**What biaxial strain in the (010) plane brings the in-plane stress of W3MoSi8 (P2/m) to a target value**

Here the goal is an in-plane stress of 7.288 GPa for W3MoSi8 (P2/m), within 2.000 GPa, and the setting to vary is biaxial strain in the (010) plane. All runs use PBEsol in GPAW 26.7.0. Settings other than -3, -1.5, +1.5 and +3 % could not be run, so only those values are covered.

Starting at +3 %, the result is 14.695 GPa. Given that more stretching needs more tensile stress and that the result is too high, -1.5 % is next. That run returned -9.606 GPa. Linearly, the last two runs point to about +1.6 %. I used +1.5 %, the nearest setting, and got 8.041 GPa. With that, the target is met within tolerance and no further runs are needed.